This section reports on a search among 13 crystals of space group P4/mmm for one with a formation energy of −2.686 eV/atom, with a tolerance of 0.100 eV/atom. Each candidate is calculated in turn with PBEsol in VASP. The search can draw on the mean atomic mass, which is known for each candidate and listed below.

<table>
<tr><th>candidate</th><th>mean atomic mass (u)</th></tr>
<tr><td>Cs3KIBrCl2</td><td>89.44</td></tr>
<tr><td>BaCaW2S6</td><td>73.74</td></tr>
<tr><td>Ba2TaFeO6</td><td>60.74</td></tr>
<tr><td>LaGa5Pt</td><td>97.52</td></tr>
<tr><td>NaAu2N</td><td>107.73</td></tr>
<tr><td>Sr3ZrTi2O9</td><td>39.59</td></tr>
<tr><td>CaHfAl2O6</td><td>36.85</td></tr>
<tr><td>Nd2VZnO6</td><td>50.08</td></tr>
<tr><td>TaNbB2</td><td>73.87</td></tr>
<tr><td>YPbBi2</td><td>178.52</td></tr>
<tr><td>InAs</td><td>94.87</td></tr>
<tr><td>SrFeSiO2</td><td>40.71</td></tr>
<tr><td>Li5AgSO2</td><td>22.96</td></tr>
</table>

Earlier results for crystals of space group P4/mmm show that those with a higher mean atomic mass mostly have a higher formation energy, and this guides the choice of candidates.

The first candidate is CaHfAl2O6, whose formation energy comes out as −3.046 eV/atom.

As the value is too low, the search moved to a higher mean atomic mass, taking Nd2VZnO6 (50.08 u). The outcome was −2.650 eV/atom.

As this agrees with the target of −2.686 eV/atom, the crystal in question is the one sought, found after two runs.